### Which pressure gives K2TeOF4 (Cmcm) the band gap I want

The question here is which pressure gives K2TeOF4 (Cmcm) a band gap of 3.6 eV, within 0.1 eV. I calculated it with PBEsol in CP2K 2026.2. The only settings available for runs are 0, 5, 10 and 20 GPa.

I started at 0 GPa, which gives 4.6 eV.
The next run uses 5 GPa and gives 4.2 eV. I chose it because the first run, made at the extreme setting, gave a result that was too high, so only settings on one side were left.
The linear estimate from the last two points is about 12.5 GPa. I ran the closest available setting, 10 GPa, and got 4.0 eV.
From a linear estimate over the last two runs, the target should be near 20.0 GPa. The nearest setting I can use is 20 GPa: 3.6 eV.
This meets the target of 3.6 eV within the tolerance, and I stopped after four runs.